For a set of 14 crystals of three elements, a candidate with an effective hole mass of 0.93 mₑ, within 0.04 mₑ, was sought. The calculations were performed with SIESTA and PBEsol+D3(BJ), one candidate at a time. The structures used here were obtained from a preceding relaxation with r2SCAN.

The following table lists the candidates together with their band gap, taken from earlier calculations.

| candidate | structure | band gap (eV) |
|---|---|---|
| NaInTe2 | I4/mcm | 0.65 |
| Ga5As4P | Cm | 0.79 |
| Al3Ga5C6 | Pm | 0.56 |
| Si2SnN4 | P2_1/m | 2.29 |
| KInTe2 | I4/mcm | 1.00 |
| Si7SnC8 | P3m1 | 0.71 |
| Na3SbS4 | I-43m | 1.86 |
| Zn2TeSe | I-42d | 1.29 |
| AlGa7C6 | Pm | 0.35 |
| AlIn3N4 | Pm | 0.46 |
| Cd4HgS5 | R3m | 0.64 |
| ZnGeN2 | Pna2_1 | 1.96 |
| MgSiO3 | R3c | 5.44 |
| Al3GaC3 | Pm | 1.10 |

Earlier results for crystals of three elements show that those with a larger band gap mostly have a larger effective hole mass. This trend was used to guide the choice of candidates.

1. The search was started with MgSiO3, giving 1.77 mₑ.
2. This result is too high, so a crystal with a smaller band gap was chosen next: Si2SnN4, whose band gap is 2.29 eV. It gave 1.18 mₑ.
3. Fitting a straight line to the last two results pointed to a band gap of about 0.96 eV. Next was KInTe2, with 1.00 eV, the nearest available. Result: 0.59 mₑ.
4. A straight line through the last two results put the target at a band gap of about 1.74 eV. Of the candidates left, Na3SbS4 came nearest, at 1.86 eV, and gave 0.95 mₑ.

This crystal is therefore the one that was sought, and the search was ended.